The question addressed here is what biaxial strain in its plane gives GaSe (single layer) a mean nearest-neighbour distance of 2.4324 Å, within 0.0010 Å. It is answered by a sequence of PBEsol calculations in VASP 6.6.1. Calculations are available only at the following settings: -2, -1, 0, +1 and +2 %.

The initial setting is 0 %, and the corresponding result is 2.4446 Å.

So far the result is too high. It is known that stretching a crystal usually moves its atoms apart. The search therefore moves to -2 %, which yields 2.4327 Å. With this result inside the tolerance, the search is complete after two runs.